## Adjusting the pressure to set the density of CaTi2PbSO5 (Amm2)

This section describes a search: at which pressure does the density of CaTi2PbSO5 (Amm2) come to 5.30 g/cm³, within 0.03 g/cm³? The calculations were done with r2SCAN+rVV10, using the unnamed plane-wave code. We can run the calculation at 0, 2.5, 5 and 10 GPa, and at no other setting.

We start at 5 GPa and obtain 5.45 g/cm³.

The result so far is too high, and pressure raises the density. On that basis the search continues with 2.5 GPa, which returns 5.32 g/cm³.

This is within the tolerance, so the search ends here.